# A crystal with a chosen formation energy among crystals of three elements

Candidates from a set of 12 crystals of three elements are calculated one at a time with PBEsol in the unnamed plane-wave code, until one shows a formation energy of −2.488 eV/atom within 0.100 eV/atom. Earlier calculations report the volume per atom of all candidates, and the table below summarises these values.

```
candidate          volume per atom (Å³)
Ac2ZnSn (Heusler)                30.795
VMoN (I4_1md)                    10.943
Y2Zr2O7 (Fd-3m)                  12.896
AlWO4 (C2/m)                      9.908
ZrTiO4 (P4/mmm)                   9.987
Zr2TiAl (P4/mmm)                 19.297
TaWMo2 (P2/m)                    15.905
SrCu2O3 (Cmmm)                   13.012
Mg6CoNi2 (P2)                    16.617
Ni2SiGe (P2_1)                   11.912
Zn2CdO3 (P3m1)                   13.083
K4PbP2 (R-3m)                    37.002
```

Earlier results for crystals of three elements show that those with a larger volume per atom mostly have a higher formation energy, and this trend guides the choice among the candidates.

The first candidate, TaWMo2, gives −0.092 eV/atom.

The value exceeds the target, and we choose AlWO4, whose volume per atom is smaller at 9.908 Å³. It gives −2.555 eV/atom.

The calculation for AlWO4 gives −2.555 eV/atom, which meets the target.